Target: a lattice parameter a of 4.7034 Å for NaH (rock salt), within 0.0400 Å. Setting varied: share of Na replaced by Li. Method: PBE in CP2K. For this question, the choice is limited to 0, 25, 50, 75 and 100 %, since those are the only settings at which runs are possible.

Starting at 75 %, we obtain 4.3013 Å. This falls short of the target, but the direction of change is not yet known. A run at 100 % gives 4.0350 Å. The value moved away from the target, so we reverse and try 50 %. The result is 4.5154 Å. A linear estimate from the last two runs puts the target near 30 %. We run at 25 %, the closest available setting, and get 4.6964 Å. That meets the target within the tolerance, which ends the search after four runs.